Among 11 lanthanum-doped crystals, one with a change in volume per atom of 5.355 %, within 0.100 %, was sought. Candidates were calculated one after another with PBE, using VASP.

The following table lists the distance to the site's neighbours of every candidate, as obtained in earlier calculations.

```
candidate   crystal structure                                                             defect  mean distance to neighbours (Å)
LuY3O6                     R3                                         La-doped, cell of 30 atoms                           2.4463
Y2MgGe2                P4/mbm                                         La-doped, cell of 30 atoms                           3.4302
Ba2SrZr3O9             P4/mmm                                         La-doped, cell of 30 atoms                           2.9325
Sr2ZrHfO6                I4/m                                         La-doped, cell of 40 atoms                           2.6607
MgZnCdO3                 P3m1                                         La-doped, cell of 24 atoms                           2.2779
BaZn2                    Imma                                         La-doped, cell of 24 atoms                           3.7196
ScIn3O6                    R3                                         La-doped, cell of 30 atoms                           2.4250
CeB6                    Pm-3m                                         La-doped, cell of 28 atoms                           3.0336
Y5Ir3                  P4/ncc                                         La-doped, cell of 32 atoms                           3.1824
ZrSiC2                 P6_3mc                                         La-doped, cell of 32 atoms                           2.3616
SrTiO3                 P4/mmm  La-doped, +1% biaxial strain in the (001) plane, cell of 30 atoms                           2.7561
```

For lanthanum-doped crystals, earlier results indicated that the change in volume per atom was mostly smaller where the distance to the site's neighbours was larger. This rule guided the search. For the first candidate, La-doped SrTiO3, the result was 0.043 %. A candidate with a smaller distance to the site's neighbours was needed because the result was too low. La-doped MgZnCdO3, with 2.2779 Å, gave 5.372 %. This crystal matched the target of 5.355 %, and the search was ended after two runs.